A search over the biaxial strain in the (0001) plane for a wanted band gap of ZrSeS (P3m1)

The aim of this experiment is to find the biaxial strain in the (0001) plane at which ZrSeS (P3m1) has a band gap of 0.937 eV, with a tolerance of 0.006 eV. The runs use MS1 in VASP 6.6.1. Before these calculations, the crystal structures had been relaxed with r2SCAN+D3(BJ). The possible settings for a run are limited to 0, +1, +2 and +3 %, so the answer has to be found among these values.

The first run, at +3 %, gives 1.068 eV.

The value obtained at the extreme setting used first is too high. This leaves only the settings on one side to be examined, beginning with +2 %, for which the calculation gives 1.031 eV.

Assuming a straight-line dependence through the last two runs, the target would be met at about -0.5 %. At 0 %, the nearest available setting, the result is 0.940 eV.

That is within the tolerance, and no further run is needed.